This entry follows a search among 15 crystals of space group P2/m that contain sulfur for a formation energy of -0.866 eV/atom, to within 0.060 eV/atom. Each candidate was calculated in turn with MACE-MPA-0+D3(BJ) in MACE. The table lists the volume per atom of the candidates, as obtained in earlier calculations.

```
candidate	volume per atom (Å³)
PtSnS4	20.462
ZrSn3S8	22.178
ZrHfS4	21.777
ZrHf3S8	21.683
W2SeS3	18.443
Bi4Te3S3	30.003
Bi2SeS2	26.454
As4Te4SeS	26.475
Sb4Te3S3	27.716
ZrHf2SnS8	22.005
Sb4Te4SeS	29.486
PtSnSe2S2	21.979
ZrSnS4	22.447
Bi4TeSe2S3	28.006
Bi4Te4SeS	31.498
```

For crystals of space group P2/m that contain sulfur, previous calculations suggest a simple rule: where the volume per atom is larger, the formation energy is mostly higher. The next candidate is picked accordingly.

First in line is PtSnS4. Its formation energy is -0.497 eV/atom. Too high, so we looked for a smaller volume per atom. The choice is W2SeS3, whose volume per atom is 18.443 Å³, and the result is -0.857 eV/atom. This crystal meets the target of -0.866 eV/atom and is the one we wanted. The search took two runs.